## The formation energy of crystals that contain zinc and a search for a chosen value

I tried to identify which of 10 crystals that contain zinc has a formation energy matching -0.401 eV/atom within 0.040 eV/atom. For this I ran PBEsol calculations in the unnamed plane-wave code, one candidate at a time.

Earlier calculations give the mean nearest-neighbour distance for every candidate. I list them below.

| candidate | mean nearest-neighbour distance (Å) |
|---|---|
| LiZnSb (P4/nmm) | 2.768 |
| HfZn2 (cubic Laves) | 2.704 |
| ZnFeO2 (P4/mmm) | 2.109 |
| ZnNiRu2 (P4/mmm) | 2.578 |
| Zn2Cd2SeS3 (P3m1) | 2.400 |
| SrTaZnO4 (I4mm) | 1.997 |
| BaHfZn2 (P4/mmm) | 2.964 |
| Zn2CdSn3Se3S3 (P31m) | 2.509 |
| ZnAgPt2 (Pmmm) | 2.705 |
| ZnHg2Te3 (I2_12_12_1) | 2.756 |

Earlier results for crystals that contain zinc show that those with a larger mean nearest-neighbour distance mostly have a higher formation energy. I used this to guide my choice.

I began the search with HfZn2 and obtained -0.237 eV/atom.

The value was too high. I therefore picked ZnNiRu2, with a smaller mean nearest-neighbour distance of 2.578 Å, and got 0.199 eV/atom.

The result for ZnNiRu2 moved away from the target, against the rule of thumb, so the mean nearest-neighbour distance is clearly not all that matters. I continued the search anyway. Because the result was too high, I looked for a smaller mean nearest-neighbour distance and chose Zn2Cd2SeS3 at 2.400 Å. I got -0.675 eV/atom.

A linear estimate from the last two results pointed to a mean nearest-neighbour distance of about 2.456 Å. I picked Zn2CdSn3Se3S3, with 2.509 Å, as the closest remaining crystal and obtained -0.396 eV/atom.

That meets the target of -0.401 eV/atom within the tolerance, so this is the crystal I wanted, found after four runs.